Target: a Poisson's ratio of 0.216 for Be2SiSnAs4 (I-4), to within 0.001. Variable: share of As replaced by Sb. Calculations: PET-MAD-S 1.6, UPET. Calculations are available only at 0, 25, 50, 75 and 100 %.

The search begins at 25 % with a result of 0.223. Too high, and with a single point the direction is undetermined. A second run at 0 % yields 0.216. This meets the target within the tolerance. No further runs were made.